### Searching among crystals that contain oxygen for a chosen band gap

Which of these 13 crystals that contain oxygen has a band gap of 4.34 eV, within 0.20 eV? To find out, we calculate the band gap candidate by candidate, with r2SCAN+D4 in the unnamed plane-wave code.

The table below lists the mean atomic mass of each candidate, which is already known.

| candidate | mean atomic mass (u) |
|---|---|
| NaIO3 (Pnma) | 40 |
| PbZrO3 (Pm-3m) | 69 |
| BiVO4 (I4_1/a) | 54 |
| Li2ZrO3 (C2/c) | 26 |
| PbZrO3 (Amm2) | 69 |
| SiO2 (P4_12_12) | 20 |
| AgNO3 (R3c) | 34 |
| Ag2O (Pn-3m) | 77 |
| MgV2O6 (C2/m) | 25 |
| K2CO3 (C2/c) | 23 |
| SrO (CsCl type) | 52 |
| HgCr2O4 (spinel) | 53 |
| CdAl2O4 (spinel) | 33 |

For crystals that contain oxygen, earlier results suggest a simple trend: the mean atomic mass and the band gap tend to move in opposite directions, so a higher mean atomic mass mostly means a smaller band gap. We let this trend guide the search.

Our starting candidate is CdAl2O4. Its band gap turns out to be 3.46 eV.

That lies below the target, so we look for a lower mean atomic mass. The choice is K2CO3, whose mean atomic mass is 23 u, and the result is 4.68 eV.

A linear estimate gives a mean atomic mass of about 26 u. Among the remaining candidates, Li2ZrO3 comes closest at 26 u. It gives 4.47 eV.

That matches the target of 4.34 eV, so this is the crystal we wanted, and the search is complete after three runs.